### Matching a wanted work function among films with (100) faces

Using PBEsol in VASP 6.6.1, we calculate the work function of 10 films with (100) faces one by one until one reaches 4.664 eV within 0.030 eV. The table lists the mean nearest-neighbour distance of each candidate as obtained in earlier calculations.

```
candidate	crystal structure	film	mean nearest-neighbour distance (Å)
MnP(100)	Pnma	7.7 Å	2.2576
MgSc2Ga2(100)	P4/mbm	10.8 Å	2.7242
TaCrO4(100)	Cmmm	9.7 Å	1.9096
NbWMoSi6(100)	Fmm2	6.8 Å	2.5577
Ir3RuO8(100)	Cmmm	9.5 Å	1.9471
ZrSiSe(100)	P4/nmm	12.6 Å	2.6435
CoPdSi2(100)	P2_1	9.2 Å	2.3536
NbWSi4(100)	–	8 Å, Si at the surface	2.5487
Hf4CdPt(100)	C2/m	16.9 Å	2.8679
PdPtGe2(100)	Pmn2_1	7.3 Å	2.4617
```

Earlier results for films with (100) faces show that those with a larger mean nearest-neighbour distance mostly have a smaller work function. This guides the choice. We start with ZrSiSe(100). Its work function comes out as 4.571 eV. Too low. We move to a smaller mean nearest-neighbour distance and take NbWSi4(100) (2.5487 Å), which gives 4.297 eV. NbWSi4(100) goes against the expected trend and lands further from the target, so more than mean nearest-neighbour distance matters here. The search continues. Since the value is too low, we pick MnP(100), whose mean nearest-neighbour distance is smaller at 2.2576 Å. The result is 4.897 eV. Linear estimate from the last two results: mean nearest-neighbour distance about 2.3706 Å. Nearest remaining: CoPdSi2(100), with 2.3536 Å, giving 4.683 eV. This crystal fits the target within tolerance, so the search stops here.